**Finding the biaxial strain in its plane that gives WSe2 (single layer) the wanted mean nearest-neighbour distance**

Using LAMMPS with Stillinger-Weber, I searched for the biaxial strain in its plane at which the mean nearest-neighbour distance of WSe2 (single layer) comes to 2.503 Å, within 0.003 Å. For this check, the available settings are -1, 0, +1 and +2 %, so the answer has to come from one of those.

The first calculation, at +1 %, gives 2.526 Å. The value so far is too high. Since stretching a crystal usually moves its atoms apart, the next run goes to -1 %, which gives 2.497 Å.

Since the target falls between -1 % and +1 %, I tried 0 % in between and got 2.512 Å. No setting hits the target. -1 % and 0 % are neighbours and their results bracket 2.503 Å, yet both fall outside the tolerance. Best of the two is -1 % at 2.497 Å. Interpolating linearly, the target would be reached near -0.6 %.